The search looks among 13 crystals that contain manganese for one with a formation energy of -0.521 eV/atom ± 0.090 eV/atom. Candidates are calculated one by one with PBE in SIESTA.

The mean atomic mass of each candidate is already known and listed below.

```
candidate     structure  mean atomic mass (u)
Mn2ZnCu          P4/mmm                 59.70
MnCo2Si         Heusler                 50.22
Mn6FeNi7         P4/mmm                 56.88
V2Mn2O7            C2/m                 29.43
CsYMn2O6          P-6m2                 42.77
Mn3Co3N8           R-3m                 32.40
Na2MnZnBi2        P-4m2                 97.38
MnCrP2            P-3m1                 42.22
Mn2Pd             P-3m1                 72.10
Mn2ZnCd          P4/mmm                 71.92
MnFeNi3Pd3         P4mm                 75.77
Mn2PBr              R3m                 55.19
Ca4Mn2Al2O11     P4/mmm                 26.32
```

Within crystals that contain manganese, earlier results link a higher mean atomic mass to a higher formation energy in most cases. Candidates are chosen with this in mind. Candidate 1, Mn2ZnCd, yields 0.159 eV/atom. That is too high, so a crystal with a lower mean atomic mass comes next: Mn6FeNi7, with a mean atomic mass of 56.88 u. It gives -0.063 eV/atom. Too high. Next is MnCo2Si, whose mean atomic mass is lower at 50.22 u. Result: -0.459 eV/atom. This crystal meets the target of -0.521 eV/atom, and the search stops here.